Using CHGNet 0.3.0 in the chgnet package, we search for the biaxial strain in the (001) plane at which the density of Si3GeC2 (Cc) comes to 3.745 g/cm³, allowing a deviation of 0.009 g/cm³. Our calculations admit no settings other than -2.4, -1.2, 0, +1.2 and +2.4 %.

We begin at −2.4 % and obtain 3.879 g/cm³. So far the value is too high. Given that stretching a crystal usually lowers its density, the search turns to 0 %, where the calculation yields 3.791 g/cm³.

From a linear estimate through the last two points, the target lies at about +1.3 %. At +1.2 %, the closest available setting, the calculation gives 3.748 g/cm³. Here the result reaches the target of 3.745 g/cm³ within the tolerance, and the search ends.